Exercise: adjusting the strain along a shortest lattice vector under uniaxial stress to set the band gap of Mo2Se3S (single layer)

The task is to find the strain along a shortest lattice vector under uniaxial stress at which Mo2Se3S (single layer) has a band gap of 1.47 eV, within 0.01 eV. The calculations are carried out with PBEsol in GPAW. Calculations are possible at 0, +0.8, +1.6 and +3.2 %, but not at any setting in between.

The first calculation is made at 0 % and gives 1.59 eV. At the extreme setting the value is too high. With no setting further out to try, the search has to continue on the opposite side, and +1.6 % is the next candidate. Its result is 1.54 eV. From a straight line through the two most recent points, the target lies near +3.84 %. At +3.2 %, the nearest available setting, the result is 1.47 eV. The target of 1.47 eV is met within the tolerance, and the search ends here.